Which of the crystals of 5 elements has the wanted volume per atom

Question: which of 10 crystals of 5 elements has a volume per atom of 19.454 Å³, within 0.600 Å³? The volume per atom is calculated with PBE in VASP 6.6.1, one candidate at a time. For all candidates, the mean atomic mass is already available:

| candidate | mean atomic mass (u) |
|---|---|
| BaSrTiSnO6 (Pmmm) | 48.8 |
| BaSr2CdFe2O6 (Cm) | 52.7 |
| ZrSi2GeSn2N8 (Pm) | 40.7 |
| BaTeCNCl (P2_1/m) | 65.3 |
| MgSn2Pb2Te2Se3 (Cm) | 116.8 |
| Mg2CdPI2Cl (P4/mmm) | 68.7 |
| Zr2Si2GeSnN8 (Pm) | 38.7 |
| TaNbSbPS2 (Cm) | 81.8 |
| Ta2NbVC2N2 (P3m1) | 69.7 |
| YSc2AlIn2N6 (Cm) | 43.3 |

Guide: among crystals of 5 elements, earlier results link a higher mean atomic mass with a larger volume per atom in most cases.

1. For MgSn2Pb2Te2Se3, the first candidate, the volume per atom is 29.801 Å³.
2. To lower the result, the next crystal has a lower mean atomic mass: TaNbSbPS2, 81.8 u, giving 19.467 Å³.

With this result the target 19.454 Å³ is met, and this crystal is the answer.